At what pressure does the mean nearest-neighbour distance of Ru (hcp) reach 2.6348 Å, to within 0.0008 Å? We answer this with calculations using WC in SIESTA. The set of available settings is limited to 0, 2, 4, 6 and 8 GPa.

The first run, at 0 GPa, gives 2.6421 Å. The current value is too high, and pressure usually brings the atoms closer together. This points towards 2 GPa, where the result is 2.6374 Å. A straight line through the last two runs reaches the target at about 3.1 GPa. The nearest available setting is 4 GPa, which gives 2.6333 Å. Although 2.6348 Å falls between the results for 2 GPa and 4 GPa, neither is close enough, and there is no setting between them to try. We therefore report 4 GPa, at 2.6333 Å, as the closest. Interpolating linearly between the two suggests the target would be reached at about 3.3 GPa.

For reference, all of the runs are collected in the following table in the order they were made.

| pressure (GPa) | mean nearest-neighbour distance (Å) |
|---|---|
| 0 | 2.6421 |
| 2 | 2.6374 |
| 4 | 2.6333 |